Screening crystals that contain rhodium for a target Debye temperature

Which of 14 crystals that contain rhodium has a Debye temperature of 483.0 K, to within 8.0 K? Each candidate is calculated in turn with MACE-MPA-0 in MACE 0.3.16.

Each candidate's mean nearest-neighbour distance is already known from earlier work and is given in the table below.

| candidate | structure | mean nearest-neighbour distance (Å) |
|---|---|---|
| GaRh5P | P4/mmm | 2.48 |
| TiAlNiRh | P4mm | 2.58 |
| CoRh | WC type | 2.60 |
| Hf2VRh | P4/mmm | 2.84 |
| Co4Rh | Immm | 2.45 |
| AlCo2Rh | R-3m | 2.52 |
| Ta2AlRhO8 | Imm2 | 1.95 |
| Co4Rh | I4/mmm | 2.49 |
| GaRh3Ge2 | P6/mmm | 2.55 |
| Al2CuRh | P2/m | 2.56 |
| Fe5Rh4Ir | P4/m | 2.61 |
| AlCu6Rh | P-6m2 | 2.60 |
| InRh | CsCl type | 2.80 |
| Al4Rh3 | Cm | 2.50 |

For crystals that contain rhodium, previous results suggest that the Debye temperature is mostly lower when the mean nearest-neighbour distance is larger, and the candidates are chosen with this in mind. The first calculation, for Al4Rh3, gives a Debye temperature of 367.3 K. Too low, so Ta2AlRhO8 is chosen next for its smaller mean nearest-neighbour distance of 1.95 Å. Its result is 504.2 K. Since this lies above the target, the next candidate is GaRh5P, with a larger mean nearest-neighbour distance of 2.48 Å. It gives 386.6 K. As the result is too low, the search moves to a smaller mean nearest-neighbour distance, choosing Co4Rh (Immm) (2.45 Å). This gives 485.7 K. The search is complete after four runs, as this is the crystal sought.